Here the thickness of a film with (110) faces is varied until the band gap of CdO (zinc blende) lies within 0.020 eV of 0.627 eV. Every run uses PBE and the program GPAW. It should be borne in mind that the atomic positions and cell shapes come from a prior relaxation with r2SCAN. Only the settings 5.4, 7.2, 9 and 10.8 Å can be computed. Intermediate values are not available.

Starting at 10.8 Å, the result is 0.448 eV. With the first run made at a limit of the range and its value too low, settings on only one side are left for consideration. 7.2 Å is selected next. The result is 0.632 eV. The value is now close enough to 0.627 eV, and no further runs are needed.